Target mean nearest-neighbour distance for HfTi3NbN5 (Imm2): a search over share of Ti replaced by Zr

I search for the share of Ti replaced by Zr that brings the mean nearest-neighbour distance of HfTi3NbN5 (Imm2) to 2.2072 Å ± 0.0060 Å, calculating with MACE-MPA-0 in MACE. Available settings: 0, 33.3, 66.7 and 100 %. Calculations at other settings are not possible.

Starting at 100 %, I get 2.2498 Å. My first run used the setting at one end of the range, and its result came out too high. That leaves only settings on one side, so I ran 33.3 % next, which gives 2.1700 Å. Drawing a straight line through the last two results puts the target near 64 %. At 66.7 %, the nearest setting, I obtain 2.2038 Å. The value is close enough to 2.2072 Å, so I end the search after three runs.

Below are the runs described above, listed from first to last.

| share replaced (%) | mean nearest-neighbour distance (Å) |
|---|---|
| 100 | 2.2498 |
| 33.3 | 2.1700 |
| 66.7 | 2.2038 |